Problem: find the biaxial strain in the (001) plane for which the mean nearest-neighbour distance of InPd5As (P4/mmm) is 2.593 Å, within 0.003 Å. Method: calculations with PBEsol, carried out in Quantum ESPRESSO. Only the settings -3, -1.5, 0, +1.5 and +3 % are available for the runs, so the answer has to be one of these.

The search begins with a run at 0 %, which gives 2.582 Å.

It is known that stretching a crystal usually moves its atoms apart. Since the value so far is too low, this points the search toward +3 %, and that setting gives 2.600 Å.

From a straight line through the two latest points, the target should be near +1.8 %. At +1.5 %, the nearest possible setting, we get 2.591 Å.

This is within the tolerance of the target, so the search ends here.

To close, the runs are gathered in one table, kept in the order in which they were made.

<table>
<tr><th>strain (%)</th><th>mean nearest-neighbour distance (Å)</th></tr>
<tr><td>0</td><td>2.582</td></tr>
<tr><td>3</td><td>2.600</td></tr>
<tr><td>1.5</td><td>2.591</td></tr>
</table>